**The density of TaN (WC type) as a function of strain along [1-100] under uniaxial stress**

We want to find the strain along [1-100] under uniaxial stress at which TaN (WC type) has a density of 15.132 g/cm³, to within 0.010 g/cm³. The calculations use PBEsol in VASP 6.6.1. Calculations can be done at 0, +0.75, +1.5 and +2.25 % and at no other settings.

At 0 %, the first result is 15.194 g/cm³. So far the result is too high. We know that stretching a crystal usually lowers its density. That points us to +1.5 %, and this run gives 15.063 g/cm³. Going by a straight line through the two latest runs, the target sits at about +0.71 %. We run at +0.75 % and obtain 15.129 g/cm³. That is within the tolerance, so the search ends here after three runs.